**Pressure needed for a chosen volume per atom in AlPt (P2_13)**

Question: at which pressure does the volume per atom of AlPt (P2_13) reach 14.57 Å³, within 0.02 Å³? We answer this with PBE calculations in CP2K. Runs can be done at 0, 1.5, 3 and 6 GPa and nowhere else. Any answer has to come from one of these settings.

The search begins at 0 GPa, with a result of 14.81 Å³. The search stands at a value that is too high. It is known that pressure lowers the volume per atom. Following that, the next setting is 3 GPa. It gives 14.58 Å³. That is within the tolerance of the target. The search ends here.